I search for the thickness of a film with (100) faces that gives HfTiSi2 (Pmn2_1) a work function of 3.693 eV (tolerance 0.020 eV), calculating with r2SCAN in VASP. The geometries come from an earlier relaxation with PBEsol. Runs are possible at 3.7, 5.5, 7.4 and 9.2 Å only, so I have to work with those points.

First run at 7.4 Å: 3.752 eV.

Too high, and the direction is unknown after one run. Second run at 3.7 Å: 4.181 eV.

Wrong direction. Next run at 9.2 Å, on the other side: 3.704 eV.

This is close enough to 3.693 eV, and the search ends.